The search concerned AlN (wurtzite): at which biaxial strain in the (10-10) plane would its minimum direct gap be 4.06 eV, within 0.01 eV? It was carried out with PBE in VASP. No settings other than -2.4, -1.6, -0.8 and 0 % could be used for the runs.

The first run, at -2.4 %, gave 4.22 eV.

The first run used the extreme setting at one end of the available range, and its value was already too high. Only settings on one side of it could therefore bring the value down, and the next run used -0.8 %, which gave 4.12 eV.

The last two runs, joined by a straight line, pointed to about +0.16 %. The next run was therefore made at 0 %, the nearest setting available, and gave 4.06 eV.

This lay within the tolerance of the target, and the search ended there after three runs.